### Which of the crystals of four elements has the wanted volume per atom

The question is which of these 9 crystals of four elements has a volume per atom of 24.38 Å³, within 0.20 Å³. The volume per atom is calculated with Stillinger-Weber in LAMMPS, one candidate at a time.

The table below gives the known mean atomic mass of each candidate.

```
candidate    structure  mean atomic mass (u)
Hg6Te2SeS3        P3m1                136.16
ZnCd2Te2S           Cm                 96.24
Zn4HgSeS4          R3m                 66.93
Cd6TeSe4S         P3m1                 95.83
Zn2CdHg3Te6         P1                134.21
Cd6TeSe2S3        P3m1                 88.02
Zn2Cd2SeS3          Pm                 66.34
Zn2CdSeS2        I-4m2                 64.38
ZnCd5SeS5         P31m                 72.23
```

The choice follows a trend seen in earlier results for crystals of four elements: those with a higher mean atomic mass mostly have a larger volume per atom as well.

First up is Cd6TeSe4S. Its volume per atom comes out at 28.15 Å³. That is too high, so the next pick has a lower mean atomic mass: Zn2Cd2SeS3, with 66.34 u. It gives 22.89 Å³. A linear estimate from the last two points places the target near a mean atomic mass of 74.69 u. The nearest candidate left is ZnCd5SeS5 (72.23 u), which gives 24.44 Å³. With this result inside the tolerance, the search is complete after three runs.